Runs with BEEF-vdW in VASP 6.6.1 are made on 11 crystals of two elements, one candidate at a time, to find one with a maximum zone-centre phonon frequency without LO shift of 364 cm⁻¹ to within 6 cm⁻¹.

From earlier work, the mean nearest-neighbour distance of each candidate is as follows.

```
candidate,mean nearest-neighbour distance (Å)
MgO (rock salt),2.131
CuPt2 (I4/mmm),2.690
Pd3Pt (Cu3Au type),2.813
Ti3Cu (Pm-3n),2.576
LaGa2 (I4_1/amd),2.797
Cu2Mo (P6/mmm),2.490
Li2O (antifluorite),2.004
TiCu3 (Cu3Au type),2.694
CrNi4 (I4/m),2.476
VSe (WC type),2.527
TiNi3 (Cu3Au type),2.562
```

The choice is steered by earlier results for crystals of two elements, in which mean nearest-neighbour distance and maximum zone-centre phonon frequency without LO shift mostly move in opposite directions, a larger mean nearest-neighbour distance going with a lower maximum zone-centre phonon frequency without LO shift.

1. We begin with Cu2Mo. Its maximum zone-centre phonon frequency without LO shift is calculated as 244 cm⁻¹.
2. Too low. Moving to a smaller mean nearest-neighbour distance, we try MgO (2.131 Å), which gives 362 cm⁻¹.

That is the one. Two runs in all.